One of 10 crystals that contain magnesium is to be found whose maximum zone-centre phonon frequency without LO shift is 819 cm⁻¹, to within 20 cm⁻¹. HSE06 calculations in the unnamed code treat one candidate at a time.

Table: bulk modulus for each candidate, from earlier calculations.

| candidate | bulk modulus (GPa) |
|---|---|
| MgNb2O6 (C2/m) | 115.7 |
| Y3MgN (Pm-3m) | 76.5 |
| Lu3MgO (Pm-3m) | 75.6 |
| BaMgGa3 (I-4m2) | 45.0 |
| Y3Mg2Sn (P-3m1) | 52.0 |
| MgWN2 (P6_3/mmc) | 287.8 |
| MgHfF6 (R-3) | 72.3 |
| MgScCu2 (Heusler) | 78.5 |
| MgSb2O6 (C2/m) | 111.4 |
| Y3Mg2Zn (P-3m1) | 47.9 |

Since earlier results for crystals that contain magnesium mostly pair a higher bulk modulus with a higher maximum zone-centre phonon frequency without LO shift, the search is guided by the bulk modulus.

The search starts with Y3MgN, which gives 315 cm⁻¹. Since the value is too low, the next candidate has a higher bulk modulus: MgWN2, with 287.8 GPa. Result: 828 cm⁻¹. This matches the target of 819 cm⁻¹, so this crystal is the one sought. The search ends after two runs.